## A target band gap among crystals of four elements

We seek a crystal among 13 crystals of four elements with a band gap of 2.10 eV, within 0.20 eV. The band gap is computed for one candidate at a time. The calculations use G0W0@PBEsol in VASP 6.6.1. The crystal structures were relaxed beforehand with r2SCAN. The following table shows the mean atomic mass for each candidate. These values are known in advance.

| candidate | mean atomic mass (u) |
|---|---|
| Ba2HfTiO6 (Fm-3m) | 59.70 |
| TaNbAl2O8 (Cm) | 37.98 |
| Sc2AlInO6 (R3) | 32.77 |
| AlGa2In3P6 (Pm) | 58.06 |
| Cs2AlGaS4 (C2) | 61.35 |
| AlBPN (P3m1) | 20.69 |
| K2TaNbO6 (P4/mmm) | 44.80 |
| K2TaNbO6 (Fm-3m) | 44.80 |
| Zn4Te2SeS (P3m1) | 78.47 |
| CaZnC2O6 (R-3) | 22.55 |
| AlGa2SbAs2 (Pm) | 73.01 |
| AlGa2Ag3O6 (C2/m) | 48.84 |
| AgSiBO4 (I-4) | 30.11 |

For crystals of four elements, mean atomic masses and band gaps mostly move in opposite directions in earlier results. So a higher mean atomic mass points to a smaller band gap. The choice follows this rule.

The first candidate is K2TaNbO6 (P4/mmm). Its band gap comes out as 2.76 eV.

Too high. The next candidate needs a higher mean atomic mass. We take AlGa2In3P6, at 58.06 u. The result is 1.75 eV.

Draw a straight line through the last two points. It meets the target near a mean atomic mass of 53.46 u. AlGa2Ag3O6 is closest, at 48.84 u, and yields 2.11 eV.

This crystal is the one we were looking for. The search ends.